Finding the pressure that gives HfSiSnO6 (P2) the wanted lattice parameter a

We seek the pressure at which HfSiSnO6 (P2) attains a lattice parameter a of 5.3251 Å to within 0.0100 Å, determining it through PBEsol calculations in the unnamed code. It should be kept in mind that the available settings are limited to 0, 1.5, 3 and 4.5 GPa.

At 3 GPa, the initial calculation yields 5.4524 Å.

The result so far was too high, and since pressure usually shortens the lattice parameters, the next run used 4.5 GPa, which gave 5.3199 Å. This lies within the tolerance, and the search ended there.